We want the mean nearest-neighbour distance of Ta3Mo3N4 (P4mm) to be 2.1650 Å, within 0.0010 Å. The question is which shear strain between [110] and [001] gives this. Calculations with SevenNet-l3i5 in SevenNet answer it. The allowed settings are 0, +2.25, +4.5 and +6.75 %. We cannot run a calculation at any other setting.

Start with 0 %. The calculation returns 2.1866 Å. Step 2. The value from the first run is too high. That run used an end setting, so all remaining settings lie on one side of it. We take +4.5 % next. The result is 2.1610 Å. The results at 0 % and +4.5 % lie on either side of the target. We try +2.25 %, which lies between them. The result is 2.1646 Å. This meets the target of 2.1650 Å within the tolerance. The search took three runs. Between the runs, interpolation puts the exact value of 2.1650 Å at about +2.21 %.

For reference, the runs are listed below in the order in which they were made.

```json
[
  {"strain (%)": 0, "mean nearest-neighbour distance (Å)": 2.1866},
  {"strain (%)": 4.5, "mean nearest-neighbour distance (Å)": 2.1610},
  {"strain (%)": 2.25, "mean nearest-neighbour distance (Å)": 2.1646}
]
```